Out of 11 crystals of four elements, the goal is one with a band gap of 3.19 eV, within 0.10 eV. Candidates are calculated one after another with G0W0@PBEsol in VASP. Before these calculations, the structures had been relaxed with a different method, PBEsol.

The mean atomic mass of each candidate, known in advance, is listed here.

\begin{tabular}{lr}
\hline
candidate & mean atomic mass (u) \\
\hline
Na2CaOF2 (P4/mmm) & 23.3 \\
AlGa2SbP2 (I-4m2) & 58.4 \\
YScAl2O6 (P-3m1) & 28.4 \\
GaInAsP (Pmm2) & 72.6 \\
CaY2Te2Se2 (P2/m) & 90.1 \\
ZrSiGe2O8 (P2/m) & 32.7 \\
SrZrTeO2 (P4/mmm) & 67.7 \\
ScAlInN3 (I4mm) & 38.1 \\
K2TaVO6 (Fm-3m) & 40.6 \\
SrZrSeO2 (P4/mmm) & 58.0 \\
ScAl2InN4 (P3m1) & 33.7 \\
\hline
\end{tabular}

Looking at earlier results for crystals of four elements, the ones with a higher mean atomic mass mostly show a smaller band gap, so the mean atomic mass serves as a guide in the choice.

For GaInAsP, the first one tried, the band gap is 0.95 eV. Too low. A lower mean atomic mass should help, so K2TaVO6 is next, with a mean atomic mass of 40.6 u, and it gives 1.50 eV. To bring the value up, the next candidate needs a lower mean atomic mass. That is Na2CaOF2, with 23.3 u, which gives 4.66 eV. The linear estimate through the last two runs is a mean atomic mass near 31.3 u. The best match left is ZrSiGe2O8, with 32.7 u, giving 3.56 eV. Drawing a straight line through the last two points, the target sits near a mean atomic mass of 35.9 u. The closest remaining crystal is ScAl2InN4, at 33.7 u, which gives 2.79 eV. Result after five runs: no crystal found. What we computed and the rule behind the search both point to a mean atomic mass between 32.7 u and 33.7 u for the crystal we are after. Every untried candidate falls outside that range. The closest was ZrSiGe2O8, at 3.56 eV.